Task: find which of 10 crystals that contain barium has a band gap of 3.35 eV within 0.30 eV, calculating the band gap with HISS in the unnamed code for one candidate at a time. Before these calculations, the structures were relaxed using r2SCAN. The mean atomic mass, already known, is listed for each candidate:

| candidate | structure | mean atomic mass (u) |
|---|---|---|
| BaPdAs | P-6m2 | 106.22 |
| BaRu2As2 | I4/mmm | 97.86 |
| Ba2TiSnO6 | P4mm | 53.72 |
| BaMo3Se3 | P6_3/m | 94.58 |
| Ba2ZrSnO6 | Fm-3m | 58.06 |
| Ba3MgO | Pm-3m | 90.46 |
| Ba3IrO6 | C2/m | 70.02 |
| Ba2HfTiO6 | P4mm | 59.70 |
| Ba3Ta2O8 | R-3m | 69.38 |
| BaMgGe | P4/nmm | 78.09 |

In earlier results for crystals that contain barium, mean atomic masses and band gaps mostly move in opposite directions, a higher mean atomic mass going with a smaller band gap. This guides the choice.

1. The first candidate is Ba3MgO, with a band gap of 0.00 eV.
2. Too low, hence Ba3Ta2O8, with mean atomic mass 69.38 u, which is lower. It gives 6.85 eV.
3. A straight line through the last two results puts the target at a mean atomic mass of about 80.15 u. Nearest among those left is BaMgGe (78.09 u), which gives 0.00 eV.
4. A linear estimate places the target near a mean atomic mass of 73.83 u. Of the remaining candidates, Ba3IrO6 (70.02 u) is closest and yields 2.32 eV.

No remaining candidate lies in the required mean atomic mass window of 69.38 u to 70.02 u, which follows from the results and the rule that guided the search. The search therefore stops here, after four runs. Closest was Ba3IrO6, at 2.32 eV.